We're looking through 8 crystals of space group Pa-3 that contain selenium for a density of 7.364 g/cm³, with a tolerance of 0.080 g/cm³. The density of each candidate is calculated with PET-MAD-S 1.6 in UPET as we go.

Already known for each candidate is its mean atomic mass, shown below.

| candidate | mean atomic mass (u) |
|---|---|
| SnSe2O6 | 41.4 |
| ZnSe2 | 74.4 |
| PdSe2 | 88.1 |
| OsSe2 | 116.1 |
| HgSe2 | 119.5 |
| CoSe2 | 72.3 |
| RuSe2 | 86.3 |
| CdSe2 | 90.1 |

We can lean on earlier results here. For crystals of space group Pa-3 that contain selenium, a higher mean atomic mass mostly comes with a higher density.

Our first calculation is for OsSe2, which comes to 10.739 g/cm³. That is too high, so a crystal with a lower mean atomic mass comes next: CoSe2, with a mean atomic mass of 72.3 u. It gives 7.330 g/cm³. This is the crystal that meets 7.364 g/cm³, and we stop.